The task is to find the strain along [0001] under uniaxial stress that brings the volume per atom of HfTi2V2N5 (R-3m) to 9.56 Å³, within 0.01 Å³. Each run uses r2SCAN in VASP. Runs are possible at -1.6, -0.8, 0, +0.8 and +1.6 % only.

At +1.6 %, the first calculation gives 9.67 Å³.

The value so far is too high. Since stretching a crystal usually gives it more volume, the search moves to 0 %, which gives 9.61 Å³.

A straight line through the two latest results meets the target near -1.33 %. The closest available setting is -1.6 %, which gives 9.55 Å³.

This lies within the tolerance, so the search stops here.

The table that follows collects the runs described above in chronological order.

```
strain (%)  volume per atom (Å³)
1.6                         9.67
0                           9.61
-1.6                        9.55
```